At which biaxial strain in the (001) plane does the maximum zone-centre phonon frequency without LO shift of Si3Ge4Sn (P-43m) reach 329 cm⁻¹, within 1 cm⁻¹? We answer this with GFN1-xTB calculations in tblite. We can only run the calculations at -2, -1, 0, +1 and +2 %.

A first calculation at 0 % returns 335 cm⁻¹.

That is too high. We need a second point to see the trend and choose +2 %. The result is 322 cm⁻¹.

A linear estimate from the last two runs points to about +0.9 %. We run the nearest setting, +1 %, and get 328 cm⁻¹.

That matches 329 cm⁻¹ within the tolerance, and the search is done.